The question is which of 10 films that contain tin comes within 0.1 J/m² of a surface energy of 1.3 J/m². Calculations with r2SCAN in the unnamed code check one candidate at a time. Each candidate already has a calculated mean nearest-neighbour distance. The values are these:

| candidate | crystal structure | film | mean nearest-neighbour distance (Å) |
|---|---|---|---|
| Sr2HfSnO6(100) | I4/m | 11.5 Å | 2.12 |
| SnSb2Te2S2(10-11) | R-3m | 10.6 Å | 2.70 |
| Li2SnN2(11-20) | P-3m1 | 8.1 Å | 2.06 |
| CuAuSn(100) | I4/mmm | 8.2 Å | 2.64 |
| La2Ni2Sn(100) | P4/mbm | 7.5 Å | 2.58 |
| SiSn2C(11-20) | R3m | 7.7 Å | 2.12 |
| Ni3Sn3Bi(010) | Cm | 4.1 Å | 2.53 |
| SrSnS3(010) | Pnma | 5.8 Å | 2.53 |
| SnPb4Te2S3(010) | I4mm | 6.2 Å | 2.78 |
| PtSn4(001) | Ccce | 9.6 Å | 2.69 |

Earlier results on films that contain tin guide the selection. Where the mean nearest-neighbour distance is larger, the surface energy is mostly lower.

The search begins with CuAuSn(100), whose surface energy is 0.9 J/m². The value is too low. Next comes Ni3Sn3Bi(010), with a smaller mean nearest-neighbour distance of 2.53 Å, and it gives 0.9 J/m². The result falls short of the target. We move to a smaller mean nearest-neighbour distance and pick Sr2HfSnO6(100) (2.12 Å), which gives 1.4 J/m². This is the crystal sought. The search takes three runs in all.